# Finding the isotropic strain that gives HgTe (zinc blende) a chosen volume per atom

The question is which isotropic strain brings the volume per atom of HgTe (zinc blende) to 39.39 Å³, within 0.60 Å³. Calculations with PBEsol in the unnamed code answer it. The available settings are -5.31, 0, +0.37, +0.63, +0.98, +2.91 and +5.69 %. No others can be run.

At 0 %, the first result is 34.48 Å³. So far the result is too low. Since a stretched lattice has more volume per atom, the next setting is +0.98 %. It gave 35.51 Å³. The linear estimate from the last two runs is about +4.67 %. The closest setting on offer is +5.69 %. The result is 40.71 Å³. Results at +0.98 % and +5.69 % enclose the target. The search moves to +2.91 %, which gives 37.58 Å³. Settings +2.91 % and +5.69 % are neighbours. Their results enclose 39.39 Å³. Neither is within the tolerance. The nearest result belongs to +5.69 %: 40.71 Å³. A linear estimate gives about +4.52 %.

For reference, each run from the steps above is listed here in sequence.

| strain (%) | volume per atom (Å³) |
|---|---|
| 0 | 34.48 |
| 0.98 | 35.51 |
| 5.69 | 40.71 |
| 2.91 | 37.58 |